**TiMnO3 (R-3) and the biaxial strain in the (0001) plane needed for a target volume per atom**

We look for the biaxial strain in the (0001) plane that brings the volume per atom of TiMnO3 (R-3) to 9.96 Å³, within 0.03 Å³, using PBEsol calculations in VASP. We can compute the crystal only at -4.5, -3, -1.5 and 0 %.

We start at -1.5 % and obtain 10.32 Å³. The current value is too high. It is known that stretching a crystal usually gives it more volume, so the search shifts to -3 % and finds 10.14 Å³.

A linear estimate places the target around -4.5 %. We take the nearest setting, -4.5 %, and obtain 9.97 Å³. The value falls inside the tolerance around the target, which ends the search after three runs.